For HfCl4 (P2/c), the strain along [001] under uniaxial stress is sought at which the transverse strain comes to 0.153 % (within 0.030 %). The runs use PBE+D3(BJ) in VASP 6.6.1. The accessible settings are limited to -1, -0.5, +0.5 and +1 %.

Starting at -1 %, the result is 0.281 %. +0.5 % is chosen next, because the value is too high and a crystal that is stretched in one direction usually shrinks across it. It gives -0.132 %. The last two runs give a linear estimate of about -0.54 %. At -0.5 %, the nearest available setting, the result is 0.138 %. This matches the target of 0.153 % within the tolerance, so the search ends after three runs.